The volume per atom of BP (zinc blende) is to be brought to 11.65 Å³, within 0.50 Å³, by choosing the share of B replaced by Al. Each run is a CHGNet 0.3.0 calculation in the chgnet package. We may carry out runs at 0, 25, 50, 75 and 100 % and at no intermediate or additional settings.

Starting at 100 %, the calculation gives 20.93 Å³. The first run, at the outermost setting, gave a value that is too high. With that, the search can only move in one direction. Next comes 50 %, with a result of 16.01 Å³. A straight line through the last two runs reaches the target at about 6 %. The nearest available setting is 0 %, which gives 11.71 Å³. This is within the tolerance of the target, so the search ends here.